Calculations with PET-MAD-S 1.6 in UPET 0.3.1 determine the biaxial strain in the (0001) plane at which the strain normal to the plane of Mg2Zn2Se3S (P3m1) comes to 0.365 %, within 0.070 %. The available settings are limited to -1, -0.5, +0.5 and +1 %.

At +0.5 %, the first result is -0.348 %.
It is known that a crystal that is stretched in a plane usually gets thinner across it. The value so far being too low, -0.5 % was chosen next and gave 0.347 %.
The value is close enough to the target, so no further run is needed. The search took two runs.